Calculations with PET-OMAD-S in UPET, one candidate at a time, are to find which of 14 lead-doped crystals has a change in volume per atom of 0.836 % within 0.100 %. Earlier calculations give the distance to the site's neighbours of each candidate, as listed in the table below.

| candidate | crystal structure | defect | mean distance to neighbours (Å) |
|---|---|---|---|
| AlNi | CsCl type | Pb-doped, cell of 32 atoms | 2.61 |
| AlGa2Sb2P | P3m1 | Pb-doped, cell of 24 atoms | 2.84 |
| PdBi | NiAs type | Pb-doped, cell of 32 atoms | 2.84 |
| Hf2SiAs3 | P-4m2 | Pb-doped, cell of 24 atoms | 2.79 |
| TaNbCN | P3m1 | Pb-doped, cell of 36 atoms | 2.41 |
| CuInS2 | P-4m2 | Pb-doped, cell of 32 atoms | 2.74 |
| Ti3Co3SiGe2 | P-6 | Pb-doped, cell of 27 atoms | 2.65 |
| WMoSi3Ge | P4mm | Pb-doped, cell of 24 atoms | 2.77 |
| AlGaBiAs | R3m | Pb-doped, cell of 28 atoms | 2.87 |
| Ga2InBi2Sb | P3m1 | Pb-doped, cell of 24 atoms | 3.00 |
| PtSn2 | fluorite | Pb-doped, cell of 24 atoms | 2.88 |
| In3Pd2 | P-3m1 | Pb-doped, cell of 30 atoms | 2.80 |
| SrSi2 | P4_132 | Pb-doped, cell of 24 atoms | 2.67 |
| PdSb | NiAs type | Pb-doped, cell of 32 atoms | 2.83 |

Since earlier results for lead-doped crystals mostly pair a larger distance to the site's neighbours with a smaller change in volume per atom, the search is steered accordingly.

The first candidate is Pb-doped Hf2SiAs3, with a change in volume per atom of 2.651 %.

Since the result lies above the target, the next candidate should have a larger distance to the site's neighbours. The choice is Pb-doped PtSn2 (2.88 Å), giving 0.840 %.

This is the crystal in question, and no further candidates need be examined.